The target is a mean nearest-neighbour distance of 2.805 Å for KInSe2 (I-42d), with a tolerance of 0.002 Å. Runs with PET-OMat-S in UPET are made at different values of the biaxial strain in the (001) plane until it is met. Calculations are available only at -2, -1, 0, +1 and +2 %.

A first run at −2 % gives 2.778 Å. So far the value is too low. The relevant fact is that stretching a crystal usually moves its atoms apart. Accordingly, −1 % is tried next. Its result is 2.785 Å.

A linear estimate from the last two results points to about +1.9 %. The closest setting that can be used is +2 %. It yields 2.815 Å. A straight line through the last two runs reaches the target at about +1.0 %. The nearest available setting is +1 %, which gives 2.804 Å. This lies within the tolerance of the target, and the search ends.